Among 13 crystals that contain boron, the search is for one with a mean nearest-neighbour distance of 1.728 Å within 0.020 Å, using PET-OMat-S calculations in UPET 0.3.1, one candidate at a time.

The table below lists the mean atomic mass, already known, for each candidate.

```
candidate   structure  mean atomic mass (u)
Pd2BC2         I4/mmm                    50
MnCuB8           C2/m                    20
MnCoB2           Amm2                    34
AlB3Bi2As2         Cm                    78
B2PN            P-4m2                    17
Nb2VB3         I4/mmm                    45
Al2B2PN3         Fmm2                    19
In2B5Sb5P2         Cm                    68
LaB5P            P4mm                    32
Ti6SiSnB          P-6                    49
ErCo3B2        P6/mmm                    61
CoPtB2          I-4m2                    69
LaCeB8C4       I4/mmm                    30
```

The choice draws on earlier results for crystals that contain boron: those with a higher mean atomic mass mostly show a larger mean nearest-neighbour distance.

1. A first calculation, for AlB3Bi2As2, yields a mean nearest-neighbour distance of 2.222 Å.
2. Too high. Next comes MnCoB2, whose mean atomic mass is lower, at 34 u, and its result is 1.980 Å.
3. This is too high, so a crystal with a lower mean atomic mass is next: B2PN, with 17 u. It gives 1.741 Å.

With this result, the crystal sought has been found.